This example shows how to search 13 crystals that contain phosphorus for a bulk modulus of 51.48 GPa, to within 5.00 GPa, by calculating the bulk modulus of one candidate at a time with PBEsol in the unnamed code.

Before we begin, it helps to look at the formation energy of each candidate, known from earlier calculations.

<table>
<tr><th>candidate</th><th>formation energy (eV/atom)</th></tr>
<tr><td>Sc2PC2 (I4/mmm)</td><td>-0.5033</td></tr>
<tr><td>AlGa5As2P4 (P3m1)</td><td>-0.2378</td></tr>
<tr><td>Ga4In3P7 (R3m)</td><td>-0.2879</td></tr>
<tr><td>Zn3In3As2PTe3 (Cm)</td><td>-0.2919</td></tr>
<tr><td>LiPTeO6 (Imma)</td><td>-1.5353</td></tr>
<tr><td>Mg2Si2AsP3 (C2)</td><td>-0.3842</td></tr>
<tr><td>GaNi5P (P4/mmm)</td><td>-0.4956</td></tr>
<tr><td>NaHgP (P6_3mc)</td><td>-0.2037</td></tr>
<tr><td>Nb2P3 (P-6m2)</td><td>-0.7872</td></tr>
<tr><td>Na4Mg4SbP3 (Cm)</td><td>-0.3970</td></tr>
<tr><td>AlIn6Sb4P3 (R3m)</td><td>-0.0878</td></tr>
<tr><td>Ga2In3P5 (Imm2)</td><td>-0.2732</td></tr>
<tr><td>GaAlP2 (P4/mmm)</td><td>-0.2123</td></tr>
</table>

For crystals that contain phosphorus, earlier results suggest that the bulk modulus is mostly lower where the formation energy is higher. This is our guide in choosing the next candidate.

Our first calculation is for Nb2P3, and it gives 156.44 GPa.

Since the value is too high, we look for a higher formation energy. NaHgP has -0.2037 eV/atom, and its result is 33.21 GPa.

A straight line through the last two results puts the target at a formation energy of about -0.2902 eV/atom. Of the crystals left, Zn3In3As2PTe3 comes nearest, with -0.2919 eV/atom, and it gives 53.95 GPa.

That is close enough to the target of 51.48 GPa, so the search ends with this crystal.